The question was which of 14 crystals that contain nitrogen had a basal-plane Drude plasma energy of 3.593 eV, within 0.200 eV. We calculated the basal-plane Drude plasma energy one candidate at a time, with PBEsol in VASP 6.6.1. The table below gave the Fermi velocity for every candidate, taken from earlier calculations.

```
candidate	mean Fermi velocity (×10⁵ m/s)
ScHfN2 (R-3m)	8.8
ZrWN (P3m1)	6.3
TaMoN (R3m)	4.0
NbCrCN (R3m)	3.4
WMoN2 (P-6m2)	6.4
Hf2AlN (R-3m)	5.2
Al2PN (R-3m)	8.2
TiN (rock salt)	7.3
TaAlN2 (P3m1)	3.2
AlWCN (P3m1)	4.0
LaZrN2 (R-3m)	7.4
NbGaN2 (P3m1)	3.8
ZrMoN (P3m1)	5.7
YHfN2 (R-3m)	9.0
```

The choice was guided by earlier results for crystals that contain nitrogen, where those with a higher Fermi velocity mostly also had a higher basal-plane Drude plasma energy. We picked ZrWN to start with, and it came out at 4.801 eV. Since the result was above the target, we moved to a lower Fermi velocity and took Hf2AlN (5.2 ×10⁵ m/s), which gave 4.340 eV. We drew a straight line through the last two points, which hit the target at a Fermi velocity of about 3.4 ×10⁵ m/s. The closest remaining candidate was NbCrCN (3.4 ×10⁵ m/s), and it came out at 4.946 eV. Against the rule, NbCrCN ended up further from the target, a reminder that Fermi velocity was not everything. We carried on. With the result above the target, we chose TaAlN2, which had a lower Fermi velocity at 3.2 ×10⁵ m/s, and got 3.546 eV. That result met the target, and we were done after four runs.